The search covers 9 crystals of space group P-43m that contain carbon and seeks a shear modulus of 119 GPa, within 8 GPa, using LDA in CP2K 2026.2 for one candidate after another.

The table below lists the volume per atom for each candidate, taken from earlier calculations.

```
candidate,volume per atom (Å³)
SiC7,6.66
SnC7,7.71
Si7C,16.75
Si3C5,8.89
Ge5C3,13.71
Si3SnC4,11.22
Si5C3,12.15
Sn5C3,19.07
Ge7C,18.85
```

For crystals of space group P-43m that contain carbon, earlier results link a larger volume per atom to a lower shear modulus in most cases. The choice of the next candidate follows this trend. The search starts with Si5C3, whose shear modulus comes out at 128 GPa. Since the value lies above the target, the search picks Ge5C3, whose volume per atom of 13.71 Å³ is larger. It gives 114 GPa. The crystal therefore fits the target, which ends the search.